The task is to find, among 9 crystals of space group R3, one with a formation energy of −0.538 eV/atom ± 0.080 eV/atom. The candidates are calculated one after another with PBE in VASP.

Earlier calculations give the following values of volume per atom for the candidates.

| candidate | volume per atom (Å³) |
|---|---|
| Li2ZrWO6 | 11.0 |
| HfTiGaCuO6 | 11.0 |
| NiRu3Si4 | 12.8 |
| Ti3FeSi4 | 14.2 |
| Cu2MoSnS6 | 19.6 |
| Mn2InBiO6 | 12.1 |
| CsInPb2F6 | 22.6 |
| AlGa2InO6 | 10.4 |
| TiAg2WS6 | 19.9 |

The choice is guided by a trend seen in earlier results for crystals of space group R3: where the volume per atom is larger, the formation energy is mostly higher.

For Cu2MoSnS6, chosen first, the result is −0.277 eV/atom. This is too high, so a crystal with a smaller volume per atom is taken next: Ti3FeSi4, with 14.2 Å³. It gives −0.465 eV/atom. Its result lies within the tolerance, so this is the crystal that was looked for.